### Films with (0001) faces: locating a crystal by its electron affinity

The aim is to find, among 10 films with (0001) faces, one with an electron affinity of 5.516 eV (tolerance 0.200 eV). Each candidate is calculated in turn with HSE06@PBE in GPAW. Before these calculations, all crystal structures were relaxed with r2SCAN.

The table lists the band gap for each candidate, from previous calculations.

| candidate | crystal structure | film | band gap (eV) |
|---|---|---|---|
| LuInO3(0001) | R-3 | 9.8 Å | 3.7 |
| Lu2S3(0001) | R-3c | 9.0 Å | 3.6 |
| SiGe(0001) | P-6m2 | 6.4 Å, H-capped | 1.6 |
| GeO2(0001) | P3_221 | 5.7 Å | 4.0 |
| SnO2(0001) | P3_221 | 12.5 Å | 3.2 |
| MgSiO3(0001) | R-3 | 9.1 Å | 5.4 |
| LaCl3(0001) | P6_3/m | 4.4 Å | 7.2 |
| La2O3(0001) | P-3m1 | 18.1 Å | 5.6 |
| Si2Ge2Br(0001) | – | 13 Å, H-capped, Br at the surface | 1.1 |
| Si2Ge2F(0001) | – | 13 Å, H-capped, F at the surface | 1.1 |

Among films with (0001) faces, a larger band gap has mostly gone with a smaller electron affinity in earlier results, so the search uses that.

First candidate: Lu2S3(0001), with an electron affinity of 4.222 eV.

That is below target. Next is SnO2(0001), with a smaller band gap of 3.2 eV. Result: 5.433 eV.

This crystal meets the target within the tolerance. Total: two runs.